Exercise: a search through crystals that contain barium for a chosen effective electron mass

Here we search for an effective electron mass of 0.493 mₑ, within 0.009 mₑ, among 9 crystals that contain barium. Candidates are calculated one at a time with LDA in FLEUR MaX-R8.1. Before these calculations, all structures were relaxed with PBEsol. From earlier calculations we already know the band gap of every candidate. Here they are:

| candidate | band gap (eV) |
|---|---|
| Ba3SrF8 (Pm-3m) | 6.29 |
| Ba2IBrF2 (P4mm) | 4.09 |
| BaSrF4 (P4/mmm) | 6.25 |
| BaIF (P4/nmm) | 3.70 |
| BaSe (rock salt) | 1.79 |
| K3BaSe2Cl (P4/mmm) | 0.85 |
| BaCl2 (fluorite) | 5.27 |
| BaLiBi (P-6m2) | 0.32 |
| BaHgF4 (R-3m) | 2.16 |

Among crystals that contain barium, earlier results show the effective electron mass mostly rising with the band gap: a larger band gap usually means a larger effective electron mass. This guides the search.

First we calculate K3BaSe2Cl and obtain 0.325 mₑ. We need a higher result, which points to a larger band gap. BaIF, with 3.70 eV, gives 0.469 mₑ. A straight line through the last two results puts the target at a band gap of about 4.18 eV. Of the remaining candidates, Ba2IBrF2 (4.09 eV) comes nearest, and it gives 0.492 mₑ. This is within the tolerance, so this crystal is the one we were looking for.